**Screening crystals of space group C2/m for a chosen value of the band gap**

Which of 10 crystals of space group C2/m has a band gap of 0.55 eV, to within 0.08 eV? We calculate the band gap with PBEsol in Quantum ESPRESSO, one candidate at a time.

We already have the mean atomic mass for all candidates. These values are listed here.

| candidate | mean atomic mass (u) |
|---|---|
| Ti2Nb3N5 | 44.45 |
| HfSn3O8 | 55.22 |
| Al4Cu5Ir | 61.79 |
| HfTiNb2C4 | 57.53 |
| Li2VO2 | 19.36 |
| Na2CaSnO4 | 33.60 |
| Fe3Ni8Ru | 61.51 |
| Ti5SnN6 | 36.84 |
| Na2PS3 | 28.86 |
| YIn3N4 | 61.17 |

In earlier results for crystals of space group C2/m, candidates with a higher mean atomic mass have mostly had a smaller band gap, which points the search in a useful direction.

The first candidate is Al4Cu5Ir, with a band gap of 0.00 eV. The result lies below the target. We therefore move to HfSn3O8, with a lower mean atomic mass of 55.22 u, and obtain 1.95 eV. Fitting a straight line to the last two results gives a mean atomic mass of about 59.94 u for the target. The best match left is YIn3N4, with 61.17 u, and it gives 0.59 eV. The search is therefore over: this crystal meets the requirement.